The 12 crystals of space group P1 that contain arsenic are searched for a mean nearest-neighbour distance of 2.57 Å, within 0.01 Å, by calculating one candidate at a time with PET-OMAD-S in UPET. Known mean atomic mass of the candidates:

```
candidate       mean atomic mass (u)
Al3Ga2InAs4P2                  58.07
Ga7Sb3As2P2                    76.08
In2CdSnAs3P                    89.56
TaNbMo2As8                     88.76
Al3Ga2InAs3P3                  54.41
Na6AsPSe4S4                    43.00
Al5GaIn6As2P10                 56.38
In4B2As3P3                     66.55
Ga4In2Sb3AsP2                  84.22
Cs8Mg4Sb3AsI4                 105.42
Al6Ga4In2As3P9                 48.91
AlIn4SbAs3P                    86.38
```

For crystals of space group P1 that contain arsenic, earlier results link a higher mean atomic mass mostly to a larger mean nearest-neighbour distance. The search uses this to choose candidates.

Starting with Al3Ga2InAs3P3 gives 2.41 Å. The result is too low, so In4B2As3P3 follows, with a higher mean atomic mass of 66.55 u. It yields 2.20 Å. With In4B2As3P3, the result moves away from the target despite its mean atomic mass. The search proceeds. Since the value is too low, the search moves to a higher mean atomic mass: Cs8Mg4Sb3AsI4 (105.42 u), giving 3.15 Å. The last two results, joined by a straight line, reach the target at a mean atomic mass of about 81.69 u. Of the remaining crystals, Ga4In2Sb3AsP2 with 84.22 u is closest. It gives 2.47 Å. A linear estimate from the last two results places the target near a mean atomic mass of 87.34 u. The closest remaining candidate is AlIn4SbAs3P, at 86.38 u, giving 2.53 Å. Too low. Next is In2CdSnAs3P, whose mean atomic mass is higher at 89.56 u, giving 2.58 Å. The value falls inside the tolerance, so the search stops with this crystal.